Calculations with LDA in CP2K were used to find, among 12 crystals that contain tellurium, one whose formation energy is −0.223 eV/atom, within 0.030 eV/atom. One candidate was calculated at a time. The candidates are listed below together with their mean atomic mass, known from before.

```
candidate     structure  mean atomic mass (u)
HgSnTeSe         P4/mmm                 131.5
Tl2GePbTe2          R3m                 157.3
Sc6FeTe2          P-62m                  64.5
ScTe          rock salt                  86.3
Zr2TiMoTe8         P2/m                 112.3
Tl2Te5             I4/m                 149.5
NiTe2              Pa-3                 104.6
Cd4TeSe3             Cm                 101.8
YBiTeSe             R3m                 126.1
Bi2TeSe2           R-3m                 140.7
GeSnSb4Te5S3         Cm                 100.9
CdPb2Te2S         P-3m1                 135.7
```

Earlier results for crystals that contain tellurium show that those with a higher mean atomic mass mostly have a higher formation energy, and this was used to guide the choice of candidates.

The search was started with Tl2Te5, which gave −0.031 eV/atom.

To bring the result down, CdPb2Te2S was taken next, as its mean atomic mass of 135.7 u is lower. It gave −0.404 eV/atom.

By a linear estimate through the last two results, the target lies at a mean atomic mass of about 142.4 u. Among the remaining candidates, Bi2TeSe2 is closest, at 140.7 u, and gave −0.251 eV/atom.

This agrees with the target of −0.223 eV/atom within the tolerance, and the search was concluded with this crystal. In total, three runs were made.